Screening crystals that contain aluminium for a chosen effective electron mass

Among 12 crystals that contain aluminium, I looked for one with an effective electron mass of 0.152 mₑ (within 0.007 mₑ), calculating the candidates one after another with optB88-vdW in SIESTA. The geometries used here come from an earlier relaxation with PBEsol.

The candidates and their minimum direct gaps, as obtained in earlier calculations, are as follows:

| candidate | structure | minimum direct gap (eV) |
|---|---|---|
| AlGaIn2O6 | P-6m2 | 2.13 |
| AlGa4N5 | R-3m | 1.43 |
| AlInAs2 | P3m1 | 0.54 |
| AlIn4N5 | R-3m | 0.70 |
| AlGa3In2N6 | P31m | 1.40 |
| AlInS3 | C2/m | 1.06 |
| Sc2Al2InN5 | I4/mmm | 0.82 |
| AlGaIn2O6 | R3 | 2.27 |
| AlInO3 | R3c | 2.55 |
| AlGa2InO6 | Cm | 2.00 |
| Y4AlN5 | R-3m | 0.97 |
| Al2GaN3 | P3m1 | 3.14 |

Since earlier results for crystals that contain aluminium show that a larger minimum direct gap mostly comes with a larger effective electron mass, that relation is used to decide which candidate to try. For the first candidate, AlGaIn2O6 (R3), the calculated effective electron mass is 0.234 mₑ. As the result lies above the target, the search continues with AlGa3In2N6, where the minimum direct gap is smaller at 1.40 eV, and obtains 0.148 mₑ. Since this meets the target value 0.152 mₑ, the search is finished.